## Screening of crystals of space group C2 for a target effective hole mass

The search covers 11 crystals of space group C2, with the aim of finding an effective hole mass of 2.2 mₑ (tolerance 0.1 mₑ). Candidates were calculated one after another with r2SCAN in the unnamed code.

The band gap of each candidate, taken from earlier calculations, is listed below.

```json
[
  {"candidate": "Ga3InB2P6", "band gap (eV)": 1.273},
  {"candidate": "YSc3Al2N6", "band gap (eV)": 0.923},
  {"candidate": "Al2Ga3InP6", "band gap (eV)": 1.875},
  {"candidate": "TiSiO4", "band gap (eV)": 4.126},
  {"candidate": "Ge2CO6", "band gap (eV)": 4.550},
  {"candidate": "Zn2Ge2Sb3P", "band gap (eV)": 0.430},
  {"candidate": "Mg2GeSnAs2P2", "band gap (eV)": 1.546},
  {"candidate": "ZnAu2SiSe2S2", "band gap (eV)": 1.020},
  {"candidate": "Mg2Ge2Sb3P", "band gap (eV)": 0.921},
  {"candidate": "YSc4AlN6", "band gap (eV)": 0.663},
  {"candidate": "TiSi2GeO8", "band gap (eV)": 4.961}
]
```

Among crystals of space group C2, a larger band gap has mostly gone with a larger effective hole mass in earlier results, and the selection was made accordingly. Starting with YSc3Al2N6, the effective hole mass comes out as 0.4 mₑ. To raise the result, a candidate with a larger band gap was selected: TiSiO4, with 4.126 eV. It gives 2.2 mₑ. This crystal is the one sought, and the search ends after two runs.